Volume per atom as a route to a target pressure in La (diamond)

Task: find the volume per atom that gives La (diamond) a pressure of -1.4 GPa, within 0.5 GPa. The answer comes from r2SCAN calculations done in the unnamed plane-wave code. Runs can only be done at 32.492, 33.968, 35.446, 38.4, 39.875 and 41.354 Å³.

The first setting is 35.446 Å³, and it gives 2.2 GPa. The current result is too high, and a smaller volume means a higher pressure. The search therefore continues with 39.875 Å³, which gives -3.0 GPa. By a linear estimate from the last two runs, the target lies at about 38.5 Å³. The next run uses the nearest setting, 38.4 Å³, and gives -1.7 GPa. That meets the target within the tolerance, so the search finishes with three runs.